### Memo: formation energy requirement and candidate selection among crystals of space group I4/mmm that contain germanium

Target: a formation energy of −0.927 eV/atom, within 0.010 eV/atom, among 10 crystals of space group I4/mmm that contain germanium. Each candidate is calculated in turn with PBEsol in the unnamed code.

The table below lists the volume per atom of each candidate, taken from earlier calculations.

```
candidate	volume per atom (Å³)
Ru2Ge3	14.3
Pd2Si2Ge	16.0
ReGe2	14.7
Pt2Si2Ge	16.2
Ni3PtSi4Ge4	14.9
Ni2Si2Ge	13.7
Zn3Ge2As2O2	15.3
LaRh2Ge2	18.2
Ge2SnSe3	23.2
Ir2Si2Ge	15.8
```

As earlier results for crystals of space group I4/mmm that contain germanium show, a larger volume per atom usually means a lower formation energy. Candidates are chosen with this in mind.

Starting with Pd2Si2Ge gives a formation energy of −0.286 eV/atom.

That is too high, so a crystal with a larger volume per atom is next: LaRh2Ge2, with a volume per atom of 18.2 Å³. It gives −0.933 eV/atom.

The crystal meets the requirement, so no further candidates are checked. Total: two runs.